Target: a Fermi velocity of 3.87 ×10⁵ m/s for TiSe2 (CdI2 type), within 0.02 ×10⁵ m/s, set by biaxial strain in the (0001) plane. Runs use vdW-DF-cx in SIESTA. The choice of setting is restricted to -1, -0.5, 0, +0.5 and +1 %.

The search begins at 0 %, giving 3.71 ×10⁵ m/s. Too low, with no direction known from one run. A second run at −0.5 % gives 3.82 ×10⁵ m/s. Moving further in the same direction, a run at −1 % gives 3.91 ×10⁵ m/s. No setting meets the tolerance. The target 3.87 ×10⁵ m/s lies between the results for −1 % and −0.5 %, but neither is close enough. The nearest is −1 %, with 3.91 ×10⁵ m/s. Linear interpolation reaches the target at about −0.78 %.